The question is which strain along [010] under uniaxial stress brings the uniaxial stress of Li5PS4Cl2 (Amm2) to 0.481 GPa, within 0.070 GPa. Calculations with r2SCAN in VASP 6.6.1 answer it. The available settings are -1.5, -0.75, +0.75 and +1.5 %. No others can be run.

The search starts at -0.75 %. The result is -0.384 GPa. The value so far is too low. It is known that more stretching needs more tensile stress. This points to +0.75 %. The run there gave 0.332 GPa.

The result moved toward the target but did not reach it. A further step, to +1.5 %, gives 0.703 GPa. The search ends without a match. The target of 0.481 GPa lies between the results for +0.75 % and +1.5 %. Both results fall outside the tolerance. +0.75 % comes closest, with 0.332 GPa. Linear interpolation puts the target at about +1.05 %.